Searching crystals that contain sulfur for a given effective hole mass

Which of 10 crystals that contain sulfur has an effective hole mass of 0.305 mₑ, within 0.060 mₑ? The effective hole mass is calculated with r2SCAN in VASP, one candidate at a time.

Each candidate's band gap is already known from earlier calculations, as listed below.

```
candidate        structure  band gap (eV)
Zn4Be2Cd3Hg3S12         Cm           1.18
CdCu2SnS4            I-42m           0.31
Ge2Bi2Te3S2             Cm           0.80
Pt4Se3S                P-1           0.30
Zn5CdS6               P3m1           2.13
CaSO4               I4_1/a           6.86
La3Lu4ScS12             Pm           2.30
Zn2HgSe2S             Imm2           0.85
MgSc2S4             spinel           2.00
Al2TeS2             I4_1md           3.10
```

Earlier results for crystals that contain sulfur show that those with a larger band gap mostly have a larger effective hole mass. This guides the choice of candidate.

1. For MgSc2S4, the first candidate, the effective hole mass comes out as 0.595 mₑ.
2. Since the value is too high, Zn2HgSe2S is tried next for its smaller band gap of 0.85 eV. It gives 0.222 mₑ.
3. Linear estimate: a band gap of about 1.11 eV. Nearest remaining candidate: Zn4Be2Cd3Hg3S12, at 1.18 eV. Result: 0.443 mₑ.

The search stops here. Judging by the results and the rule that guided the search, a crystal with 0.305 mₑ should have a band gap from 0.85 eV to 1.18 eV. No candidate still untried has a band gap in that window. The closest was Zn2HgSe2S, with 0.222 mₑ.